Which of 13 crystals of space group Pm-3m has a longitudinal speed of sound of 5.381 km/s, within 0.200 km/s? To find out, we calculate the longitudinal speed of sound of one candidate after another with PBEsol in GPAW. The following table lists the candidates together with their known mean atomic mass.

\begin{tabular}{lr}
\hline
candidate & mean atomic mass (u) \\
\hline
Mg3ZnO4 & 25.29 \\
Ba3GeO & 100.12 \\
Zr3VC4 & 46.58 \\
Sc3PbC & 70.82 \\
Sn3PbS4 & 86.45 \\
GaFe3C & 49.85 \\
Cs3AgCl4 & 81.05 \\
Zn3PbTe4 & 114.22 \\
CsAg3Cl4 & 74.79 \\
Zn3SnTe4 & 103.16 \\
S & 32.06 \\
MgCo3C & 42.62 \\
Ge4Te3Se & 94.04 \\
\hline
\end{tabular}

Among crystals of space group Pm-3m, a higher mean atomic mass has mostly gone together with a lower longitudinal speed of sound in earlier results. The search uses this as a guide. Starting with GaFe3C, we obtain a longitudinal speed of sound of 7.154 km/s. This is too high, so a crystal with a higher mean atomic mass is next: CsAg3Cl4, whose mean atomic mass is 74.79 u. It gives 3.103 km/s. From a linear estimate through the last two results, the target lies near a mean atomic mass of 60.77 u. The closest remaining candidate is Sc3PbC, at 70.82 u, which gives 5.815 km/s. According to the search rule and the results of the three runs made so far, the wanted mean atomic mass lies between 70.82 u and 74.79 u. None of the crystals not yet tried lies in that range. The search therefore ends without a match, the closest result being that of Sc3PbC at 5.815 km/s.